In this example we had 10 crystals that contain niobium and wanted to find one with a formation energy of −0.454 eV/atom, within 0.100 eV/atom. We calculated the formation energy with PBE in VASP, one candidate at a time. For each candidate, the mean nearest-neighbour distance was available from earlier calculations, and we gathered these values into the table below.

```
candidate          mean nearest-neighbour distance (Å)
Ca4ScNbSe8 (C2/m)                                2.690
NbVBC (R3m)                                      2.161
Ti2NbVSi4 (Pmm2)                                 2.569
Li16Nb2N8O (R-3)                                 2.011
TiNbIr2O8 (Cmmm)                                 2.004
TaNbO5 (Pmn2_1)                                  1.885
YNb (R-3m)                                       3.206
ZrHfNb2O8 (P422)                                 2.015
Zr3NbGe2C2 (Cmm2)                                2.216
Nb2Mo3 (C2/m)                                    2.759
```

Our choice was guided by earlier results for crystals that contain niobium. In those, a larger mean nearest-neighbour distance had mostly come with a higher formation energy.

We began with TiNbIr2O8 and obtained a formation energy of −1.809 eV/atom. The last value was too low, so we looked for a larger mean nearest-neighbour distance. With 2.569 Å, Ti2NbVSi4 fit, and it gave −0.408 eV/atom. This was the crystal we had been looking for, so the search stopped here.